**Finding a wanted refractive index among crystals that contain zinc**

We search 8 crystals that contain zinc for a refractive index of 2.413, within 0.040. Each candidate is calculated in turn with r2SCAN in the unnamed code.

The band gap of each candidate is known from earlier calculations:

| candidate | structure | band gap (eV) |
|---|---|---|
| Zn2CdC3N6 | C2/m | 2.636 |
| ZnSiO3 | Imm2 | 3.257 |
| Zn2AlCuTe4 | I-42m | 1.639 |
| Zn2Si2As3P | C2 | 1.427 |
| ZnCd3S4 | I-42m | 1.731 |
| Zn3BeS4 | P-43m | 3.394 |
| ZnF2 | P4_2/mnm | 4.278 |
| Mg2ZnHgTe4 | I-42m | 1.457 |

Earlier results for crystals that contain zinc show that those with a larger band gap mostly have a lower refractive index. This guides the choice.

A first calculation on ZnF2 gives 1.555. Too low. Next is Zn2CdC3N6, whose band gap is smaller at 2.636 eV. The result is 2.093. Drawing a straight line through the last two results gives a band gap near 1.659 eV. Next is Zn2AlCuTe4, with 1.639 eV. It gives 2.868. The result exceeds the target. We move to ZnCd3S4, with a larger band gap of 1.731 eV, and get 2.347. The search ends without a match. Based on the results so far and the search rule, the wanted crystal should have a band gap between 1.639 eV and 1.731 eV. No untried candidate falls in that range. The closest result was for ZnCd3S4, at 2.347.